Searching crystals of three elements for a target bulk modulus

Calculations with PET-MAD-S 1.6 in UPET, performed for one candidate at a time, were used to find which of 13 crystals of three elements has a bulk modulus of 49.27 GPa, within 10.00 GPa.

As a starting point, the following table gives the mean nearest-neighbour distance of each candidate from earlier calculations.

```
candidate                  mean nearest-neighbour distance (Å)
SiPbP2 (P3m1)                                           2.3596
Ta2VN3 (P-6m2)                                          2.1654
Al2GaN3 (P3m1)                                          1.9043
Mg10Al3In (Cm)                                          2.8747
Mg3Te2Se (P3m1)                                         2.6862
HfTiSi4 (F222)                                          2.5825
CsPbI3 (cubic perovskite)                               3.4364
ZrHfSi2 (Pmn2_1)                                        2.5718
Nb6InPb (Pm-3)                                          2.7168
InBSb2 (P-4m2)                                          2.4678
Si5CN8 (I-4)                                            1.6441
Sc2GeTe (R-3m)                                          2.7960
VGe2Sb (R3m)                                            2.5752
```

In earlier results for crystals of three elements, those with a larger mean nearest-neighbour distance were mostly found to have a lower bulk modulus, and the candidates were selected accordingly.

We began with Al2GaN3, whose bulk modulus comes out as 194.56 GPa.

With the value above the target, we turned to HfTiSi4, whose mean nearest-neighbour distance is larger at 2.5825 Å, giving 133.75 GPa.

Next, Mg10Al3In was chosen for its larger mean nearest-neighbour distance of 2.8747 Å, since the previous value was too high. It yields 45.69 GPa.

This crystal is therefore the one sought, and the search ended after three runs.